The aim is to establish, by LDA (VWN) calculations in FLEUR MaX-R8.1, the strain along [001] under uniaxial stress at which the minimum direct gap of LiCl (rock salt) equals 6.254 eV to within 0.006 eV. The crystal structures were relaxed beforehand with PBEsol. For this study, calculations are possible at -1.6, -0.8, 0, +0.8 and +1.6 % and at no other setting.

The first run, at 0 %, gives 6.230 eV. The result falls short of the target, but one run cannot show the trend. A second run at +1.6 % gives 6.143 eV. Drawing a straight line through the two most recent results puts the target near -0.44 %. At -0.8 %, the closest available setting, the result is 6.244 eV. The last step went the right way but not far enough, so the next run was at -1.6 %. It gives 6.258 eV. That is close enough to the target, and the search stops at this point.

The table below lists each run in turn, from first to last.

```json
[
  {"strain (%)": 0, "minimum direct gap (eV)": 6.230},
  {"strain (%)": 1.6, "minimum direct gap (eV)": 6.143},
  {"strain (%)": -0.8, "minimum direct gap (eV)": 6.244},
  {"strain (%)": -1.6, "minimum direct gap (eV)": 6.258}
]
```